A hunt through crystals with the bcc structure for a given Fermi velocity

Which of 9 crystals with the bcc structure has a Fermi velocity of 8.61 ×10⁵ m/s, within 0.40 ×10⁵ m/s? We calculate the Fermi velocity for one candidate at a time, with WC in GPAW. The volume per atom of every candidate is already known from earlier calculations. Here they are.

| candidate | volume per atom (Å³) |
|---|---|
| Fe | 11.0 |
| Pb | 29.9 |
| Ta | 17.8 |
| Nb | 17.5 |
| Na | 36.9 |
| Ti | 16.5 |
| Au | 17.5 |
| Sb | 25.9 |
| Li | 20.7 |

The choice follows a trend seen in earlier results for crystals with the bcc structure. In these crystals, the Fermi velocity mostly rises with the volume per atom. A larger volume per atom usually means a higher Fermi velocity. The first candidate is Ti. Its Fermi velocity comes out at 3.09 ×10⁵ m/s. Too low. Sb has a larger volume per atom, namely 25.9 Å³, so it comes next. It gives 14.47 ×10⁵ m/s. A straight line through the last two results puts the target at a volume per atom of about 21.1 Å³. Of the crystals left, Li comes closest, at 20.7 Å³. It gives 8.42 ×10⁵ m/s. So the search has found its crystal. It took three runs.